Screening films that contain arsenic for a target band gap

This search goes through 11 films that contain arsenic to find one with a band gap of 0.42 eV within 0.07 eV. The calculations use PBEsol in GPAW, one crystal at a time. Previous calculations have established the mean nearest-neighbour distance of each candidate. These values are collected here.

```
candidate	crystal structure	film	mean nearest-neighbour distance (Å)
Al2BiAs(11-20)	R3m	4.2 Å	2.491
In3SbAsP(010)	Cm	4.4 Å	2.562
CaCd2As2(11-20)	P-3m1	8.7 Å	2.721
AlSn2As3(110)	–	12 Å, Al at the surface	2.654
AlWAs(110)	I4mm	7.0 Å	2.590
Na3AsS4(001)	I-43m	10.5 Å	2.435
AlAs(110)	zinc blende	18.2 Å	2.450
In3SbAs2(100)	I-4m2	4.4 Å	2.624
YAsO4(110)	I4_1/amd	7.5 Å	1.806
Al2InSbAs2(010)	Imm2	4.2 Å	2.491
AlGa2As3(110)	Cmc2_1	11.8 Å	2.435
```

Among films that contain arsenic, a larger mean nearest-neighbour distance has mostly gone together with a smaller band gap in earlier results. The search uses this as a guide.

The first candidate is Al2InSbAs2(010), and its band gap comes out as 0.97 eV.

This is too high, so a crystal with a larger mean nearest-neighbour distance is next: In3SbAs2(100), whose mean nearest-neighbour distance is 2.624 Å. It gives 1.06 eV.

Against expectation, the result for In3SbAs2(100) is further off. The mean nearest-neighbour distance is only a rough guide, and the search proceeds. To bring the value down, we go to a larger mean nearest-neighbour distance. The candidate CaCd2As2(11-20), at 2.721 Å, gives 0.42 eV.

The search is complete after three runs, with this crystal as the result.